### Screening of crystals that contain lithium for a target longitudinal speed of sound

Calculations with r2SCAN in the unnamed plane-wave code are made, candidate by candidate, to find which of 10 crystals that contain lithium reaches a longitudinal speed of sound of 5.36 km/s within 0.10 km/s.

Earlier calculations give the volume per atom of every candidate, as listed in the following table.

| candidate | volume per atom (Å³) |
|---|---|
| Li2PtO2 (Immm) | 10.4 |
| Li2In4Bi2Se3S (C2) | 29.4 |
| Li5ZrAs2N (P4/mmm) | 15.2 |
| Sr2LiRuO6 (I4/m) | 11.9 |
| CsLiWO4 (F-43m) | 21.5 |
| LiGa3As2Se2 (P-4m2) | 23.0 |
| Li2NbSbO6 (R-3) | 10.5 |
| NaLi2Lu3Rh3Sb3 (Imm2) | 17.9 |
| Ba2LiReO6 (Fm-3m) | 13.4 |
| LiGa2 (fluorite) | 17.1 |

Earlier results for crystals that contain lithium show that those with a larger volume per atom mostly have a lower longitudinal speed of sound. For crystals that contain lithium, this is used to guide the choice. For NaLi2Lu3Rh3Sb3, the first candidate, a longitudinal speed of sound of 4.30 km/s is obtained. As the last value lies below the target, Ba2LiReO6, with a smaller volume per atom of 13.4 Å³, follows. It yields 4.78 km/s. With the result too low, Li2NbSbO6 is calculated next, as its volume per atom of 10.5 Å³ is smaller. The value obtained is 7.65 km/s. The last two results, joined by a straight line, point to a volume per atom of about 12.8 Å³. The candidate Sr2LiRuO6, with 11.9 Å³, lies closest and gives 5.34 km/s. This crystal is therefore the one sought, and the search ends after four runs.